**Picking out one of the films that contain magnesium by its ionisation energy**

Using SIESTA 5.4.2 with PBE+D3(BJ), I went through 10 films that contain magnesium one at a time to find one with an ionisation energy of 4.72 eV, within 0.06 eV. Structures: relaxed earlier with PBE, then used as they were.

Earlier calculations give the band gap of every candidate, listed below.

```
candidate,crystal structure,film,band gap (eV)
MgAlInO4(11-20),R3m,6.6 Å,1.788
Mg2ZnCdO4(11-20),R3m,4.7 Å,1.146
MgZnO2(11-20),R-3m,6.1 Å,0.926
MgZnSe2(10-10),P6_3mc,7.2 Å,1.980
Mg3ZnO4(110),P4/mmm,6.4 Å,2.506
Mg2ZnTe2S(11-20),P3m1,6.5 Å,2.191
SrMg2N2(11-20),P-3m1,3.6 Å,0.681
MgGeO3(001),C2/c,10.3 Å,2.092
Mg5Se2S3(11-20),R3m,4.1 Å,3.088
MgHgTeSe(11-20),R3m,6.7 Å,1.663
```

Guide for the choice: in earlier results for films that contain magnesium, those with a larger band gap mostly also have a higher ionisation energy. The first run is for MgZnSe2(10-10): 5.96 eV. Too high. Going to a smaller band gap, I picked Mg2ZnCdO4(11-20) (1.146 eV), which gives 5.02 eV. A straight line through the last two results puts the target at a band gap of about 0.880 eV. Among the remaining candidates, MgZnO2(11-20) comes nearest, at 0.926 eV. It gives 4.72 eV. This result fits, so this crystal is the answer and the search ends.